## The strain along [001] under uniaxial stress at which GaPt3 (Cu3Au type) reaches a given mean nearest-neighbour distance

For GaPt3 (Cu3Au type), the mean nearest-neighbour distance should be 2.710 Å, within 0.002 Å. Which strain along [001] under uniaxial stress gives this? revTPSS calculations in VASP are used to find out. The choice of setting is limited to 0, +1.5, +3 and +4.5 %.

The first run is at 0 %. It gives 2.750 Å. Run one used an end setting and came out too high. That leaves settings on one side only. Next is +1.5 %, which gives 2.735 Å. From the last two runs, a straight line puts the target at about +4.0 %. The nearest setting is +4.5 %. There we get 2.710 Å. This is within the tolerance of the target value. We stop here after three runs.

The table gives every run from above, in the order of calculation.

| strain (%) | mean nearest-neighbour distance (Å) |
|---|---|
| 0 | 2.750 |
| 1.5 | 2.735 |
| 4.5 | 2.710 |